Using HSE06 in the unnamed code, we calculate the density of 11 crystals that contain silver one by one until a value of 7.0 g/cm³, within 0.2 g/cm³, turns up. Here are the candidates with their known mean atomic masses:

```json
[
  {"candidate": "AgAuPdSn2", "structure": "P3m1", "mean atomic mass (u)": 129.74},
  {"candidate": "InAg2BS4", "structure": "I-4", "mean atomic mass (u)": 58.70},
  {"candidate": "Ba2AgSbO6", "structure": "I4/m", "mean atomic mass (u)": 60.03},
  {"candidate": "CdAg2PbTeS3", "structure": "Cm", "mean atomic mass (u)": 94.89},
  {"candidate": "Al2AgAuS4", "structure": "P3m1", "mean atomic mass (u)": 60.88},
  {"candidate": "Mg2GaAgSe4", "structure": "I-42m", "mean atomic mass (u)": 67.76},
  {"candidate": "CuAg2Sn3", "structure": "R-3c", "mean atomic mass (u)": 105.90},
  {"candidate": "BaSrAgSbO6", "structure": "I-4", "mean atomic mass (u)": 55.06},
  {"candidate": "AgRu", "structure": "CsCl type", "mean atomic mass (u)": 104.47},
  {"candidate": "Ag3AsS4", "structure": "Pmn2_1", "mean atomic mass (u)": 65.85},
  {"candidate": "Zr4Ti4CuAg3", "structure": "I4mm", "mean atomic mass (u)": 78.63}
]
```

The choice is guided by earlier results for crystals that contain silver, where a higher mean atomic mass mostly went along with a higher density.

We start with AgRu. Its density comes out as 11.5 g/cm³. That result is too high, so a crystal with a lower mean atomic mass comes next: BaSrAgSbO6, whose mean atomic mass is 55.06 u. It gives 6.6 g/cm³. A straight line through the last two results puts the target at a mean atomic mass of about 59.09 u. Of the remaining candidates, InAg2BS4 comes closest, with 58.70 u, and gives 4.8 g/cm³. The rule of thumb fails for InAg2BS4, whose result moved away from the target. The mean atomic mass alone does not settle it, so we keep going. Because the result is too low, Zr4Ti4CuAg3 is calculated next. Its mean atomic mass of 78.63 u is higher, and it yields 7.0 g/cm³. That matches the target within the tolerance. This crystal is the one we were looking for.